**Which share of Cd replaced by Zn brings CdCN2 (R-3m) to the desired mean nearest-neighbour distance**

For CdCN2 (R-3m), the aim was to find the share of Cd replaced by Zn at which the mean nearest-neighbour distance reaches 1.48 Å, to within 0.01 Å. The calculations were made with r2SCAN in the unnamed plane-wave code. Runs are possible only at the following settings: 0, 33.3, 66.7 and 100 %.

The first run, at 0 %, gave 1.51 Å. With the extreme setting of the first run giving too high a result, every remaining candidate lay on a single side of it. Of these, 33.3 % was tried next, and the calculation returned 1.50 Å.

A linear estimate from the last two runs places the target at about 100 %. I ran the nearest available setting, 100 %, and obtained 1.46 Å. Drawing a straight line through the last two results, one arrives at about 67 %. The closest setting available is 66.7 %, and it gave 1.48 Å. With this result the target is met within the tolerance, after four runs.

The following table summarises each run in turn, from first to last.

| share replaced (%) | mean nearest-neighbour distance (Å) |
|---|---|
| 0 | 1.51 |
| 33.3 | 1.50 |
| 100 | 1.46 |
| 66.7 | 1.48 |